# Matching a required ionisation energy among films with (010) faces that contain germanium

Among 9 films with (010) faces that contain germanium, one with an ionisation energy of 5.167 eV, within 0.200 eV, is sought. Calculations use PBE0@PBE in GPAW, one candidate per run. Geometries come from an earlier relaxation with PBEsol.

Earlier calculations provide the following band gaps for the candidates.

| candidate | crystal structure | film | band gap (eV) |
|---|---|---|---|
| Ge2TeS(010) | Cm | 8.0 Å | 1.8 |
| GeSnO4(010) | Cmmm | 6.6 Å | 3.6 |
| Si5Ge(010) | Imm2 | 5.8 Å, H-capped | 2.8 |
| SiGe(010) | Ama2 | 22.2 Å, H-capped | 1.9 |
| MgGeN2(010) | Pna2_1 | 13.3 Å | 4.2 |
| Si2Ge3Sn(010) | Imm2 | 12.1 Å, H-capped | 1.9 |
| SiGeN2O(010) | Cc | 11.3 Å | 4.6 |
| SiGeO4(010) | Cmmm | 6.1 Å | 5.1 |
| Si2Ge(010) | C2/m | 7.8 Å, H-capped | 2.5 |

Earlier results for films with (010) faces that contain germanium mostly pair a larger band gap with a higher ionisation energy. The next candidate is chosen on that basis. Starting with GeSnO4(010), the calculated ionisation energy is 9.450 eV. The result is above target. Next is Ge2TeS(010), with a smaller band gap of 1.8 eV, giving 5.327 eV. That meets the target within the tolerance. This crystal is the one sought, and the search ends here.